I want to know at what pressure the lattice parameter a of Ir (fcc) comes to 3.8517 Å, within 0.0020 Å, and I determine this from r2SCAN calculations run in VASP 6.6.1. My runs are limited to 0, 4, 8 and 12 GPa.

The first run, at 12 GPa, gives 3.8148 Å. It is known that pressure usually shortens the lattice parameters. The value I have is too low, so I stepped to 4 GPa on the appropriate side and obtained 3.8392 Å. From the last two runs, a linear estimate points to about −0.1 GPa, so I chose 0 GPa as the nearest available setting. It gives 3.8524 Å. That is close enough. The answer is 0 GPa, with 3.8524 Å, found in three runs.